Search among crystals that contain titanium for a target formation energy

Among 12 crystals that contain titanium, a crystal with a formation energy of -2.0867 eV/atom, within 0.1000 eV/atom, is sought. Calculations with MS2 in GPAW 26.7.0 are carried out for one candidate after another.

For all candidates, the mean atomic mass is known beforehand. The values are listed below.

\begin{tabular}{lrr}
\hline
candidate & structure & mean atomic mass (u) \\
\hline
TiAg2WO6 & R3 & 54 \\
TiAl2W & Cmmm & 71 \\
TiSiO4 & Cmmm & 23 \\
NaTiAgWO6 & R3 & 46 \\
TiCo2Ir & P4/mmm & 89 \\
TiRhAs & half-Heusler & 75 \\
TiRu & CsCl type & 74 \\
TiMo & CsCl type & 72 \\
TiTaAl2 & Cmmm & 71 \\
TiO2 & P4\_2/nmc & 27 \\
TiN & rock salt & 31 \\
Na2TiWO6 & R3 & 37 \\
\hline
\end{tabular}

For crystals that contain titanium, earlier results indicate that the mean atomic mass and the formation energy mostly rise together. Candidates were therefore chosen on this basis.

The calculation for the first candidate, TiSiO4, yields -2.8141 eV/atom. Since the value is too low, a candidate with a higher mean atomic mass is chosen. Na2TiWO6 (37 u) gives -2.4287 eV/atom. A straight line through the last two results puts the target at a mean atomic mass of about 49 u. Of the remaining candidates, NaTiAgWO6 comes closest with 46 u, and it gives -2.0719 eV/atom. The target -2.0867 eV/atom is thereby met, so this crystal was taken as the one looked for.